Here we search for the biaxial strain in the (010) plane that gives V2SeS (Pmmn) a strain normal to the plane of -0.7 %, within 0.1 %, using PET-OMAD-S in UPET. The choice is limited to -1.6, -0.8, +0.8 and +1.6 %, the only settings at which runs can be made.

Start with +1.6 %: the result is -1.1 %. The current value is too low. Since a crystal that is stretched in a plane usually gets thinner across it, we choose +0.8 %, and the result is -0.5 %. Neither +0.8 % nor +1.6 % lands within the tolerance, although their results lie on either side of -0.7 %. Of the two, +0.8 % comes closest, with -0.5 %. Linear interpolation suggests the target would be met at about +1.07 %.